Search over the share of Al replaced by Ga for Al4C3 (R-3m), target reflectance at 589 nm 24.78 %, tolerance 0.40 %. Method HLE16, program VASP 6.6.1. All structures had been relaxed with r2SCAN prior to the calculations. Runs can be set up at 0, 25, 62.5, 87.5 and 100 %. Intermediate settings are not possible.

Run 1, at 0 %, gives 23.25 %. The starting setting was the end of the available range, and its value was too low. The search can move in one direction only. Next: 25 %, giving 24.83 %. The target was 24.78 %, and this result is within tolerance. Done. Interpolation between runs puts exactly 24.78 % at about 24.2 %.